For YAl3Ga2N6 (P3m1), the biaxial strain in the (0001) plane is sought at which the mean nearest-neighbour distance equals 2.0590 Å within 0.0020 Å. All runs use PBEsol in the unnamed plane-wave code. Calculations are available only at the following settings: -3.6, -2.4, -1.2 and 0 %.

At -1.2 %, the starting point, the result is 2.0887 Å. At this point the value is too high. From physics, stretching a crystal usually moves its atoms apart, so -3.6 % comes next, with a result of 2.0594 Å. That result meets the target of 2.0590 Å within the tolerance, so no further runs are needed.